Which of 15 crystals that contain lanthanum has an elastic constant C12 of 150 GPa, within 5 GPa? The elastic constant C12 is calculated with MACE-MPA-0 in MACE 0.3.16, one candidate at a time.

Known values of the volume per atom, from earlier calculations, for each candidate:

\begin{tabular}{lr}
\hline
candidate & volume per atom (Å³) \\
\hline
LaScIn2O6 (P-6m2) & 15.1 \\
LaSc2TiO6 (R3) & 12.7 \\
Cs2NaLaCl6 (P4/mmm) & 35.3 \\
LaInPd (P-62m) & 24.6 \\
LaBi2ClO4 (P4/mmm) & 18.5 \\
La2CoNiTe6 (R-3) & 26.5 \\
LiLaSn2O6 (P4/mmm) & 13.5 \\
LaGa5Co (P4/mmm) & 18.9 \\
La6LuYO12 (R-3) & 17.6 \\
LaAlPt2Si (P4/nmm) & 19.2 \\
LaTiSeO2 (P4/mmm) & 16.1 \\
La2CoNiS6 (R-3) & 18.8 \\
LiLaAu4Ge4 (P4mm) & 21.3 \\
LiLa2ZnTl2 (P-6m2) & 26.1 \\
LaEuO3 (P3m1) & 15.9 \\
\hline
\end{tabular}

The choice is guided by earlier results for crystals that contain lanthanum: where the volume per atom is larger, the elastic constant C12 is mostly lower.

With LaScIn2O6 as the starting point, the result is 170 GPa. Above target, so the search moves to a larger volume per atom: La6LuYO12 at 17.6 Å³ gives 75 GPa. Drawing a straight line through the last two points suggests a volume per atom of roughly 15.6 Å³, so LaEuO3 (15.9 Å³) is next. It gives 96 GPa. No untried candidate has a volume per atom between 15.1 Å³ and 15.9 Å³, which is where the results so far and the search rule place the wanted crystal. The search therefore stops here. Of all results, the one for LaScIn2O6 came closest, with 170 GPa.